The task was to set the pressure so that Zr4Al3C6 (P6_3/mmc) had a mean nearest-neighbour distance of 2.170 Å, within 0.002 Å. Calculations with r2SCAN in VASP answered it. The answer had to come from runs at 0, 2.5, 5 and 10 GPa. Those were the only settings allowed.

A first run at 2.5 GPa came out at 2.161 Å. The current value was too low. The next step followed from the fact that pressure usually brings the atoms closer together. We chose 0 GPa. It gave 2.169 Å. This lay within the tolerance of the target, so we stopped.